The question here is which of 12 crystals of space group C2/m has a formation energy of −0.8817 eV/atom, within 0.0700 eV/atom. We calculate the formation energy one candidate at a time, with PBE in VASP 6.6.1. Each candidate's mean atomic mass is available from the outset and is listed below.

```
candidate	mean atomic mass (u)
AlIn2Sb2As	95.84
Na2MgSnSe4	63.11
Sb8Te3Se3	113.84
Tb2CoSi2	86.59
Li3Co2SbO6	29.70
ScIn7N8	60.05
InSn	116.76
AlCu2Pt	87.29
CsYAg8	108.48
CaV2O6	26.44
Zn2AlGaIn2O8	41.79
Sb4Te5Se	120.40
```

Previous results for crystals of space group C2/m show formation energy mostly increasing with mean atomic mass, so the candidates are chosen with that in mind.

The first candidate is CaV2O6, and its formation energy comes out at −2.6413 eV/atom.

Below target. Going to a higher mean atomic mass, we calculate AlIn2Sb2As (95.84 u) and get 0.0262 eV/atom.

A straight line through the last two results puts the target at a mean atomic mass of about 72.22 u. Of the candidates left, Na2MgSnSe4 comes nearest with 63.11 u, and it gives −0.8972 eV/atom.

So Na2MgSnSe4 is the crystal we were looking for, with a value of −0.8972 eV/atom, found in three runs.